The aim is to find the biaxial strain in the (001) plane at which the strain normal to the plane of ZrSi4GeN8 (I-4) reaches 2.60 %, to within 0.30 %. This is answered with r2SCAN calculations in VASP. The set of permitted settings is limited to -1.6, -0.8, +0.8 and +1.6 %, and any run must use one of these.

The search begins at -0.8 %, where the value is 1.34 %. The value so far is too low. Since a crystal that is stretched in a plane usually gets thinner across it, the next setting lies on the side this indicates, and -1.6 % gives 2.64 %. With this the target of 2.60 % is met to within tolerance, and no further runs are needed. If the runs are interpolated, 2.60 % itself would be reached at about -1.575 %.